### Locating the biaxial strain in the (001) plane at which SiGeO4 (P2_1) reaches a target band gap

For SiGeO4 (P2_1), we search for the biaxial strain in the (001) plane that brings the band gap to 4.33 eV within 0.01 eV. Each run is an RPBE calculation in VASP. The crystal structures had been relaxed with PBE before these calculations. Only the settings -3, -1.5, 0, +1.5 and +3 % can be computed, and the search is restricted to these values.

The search begins at 0 %, with a result of 4.39 eV. This is too high, and one run does not tell us which way to go, so a second run is made at +3 %. It gives 4.26 eV. Drawing a straight line through the last two results, we expect the target at about +1.4 %. The nearest setting we can use is +1.5 %, and it gives 4.33 eV. This meets the target of 4.33 eV within the tolerance, so no further runs are needed.

All runs from this section are summarised below, listed in the order in which they were done.

```
strain (%)  band gap (eV)
0                    4.39
3                    4.26
1.5                  4.33
```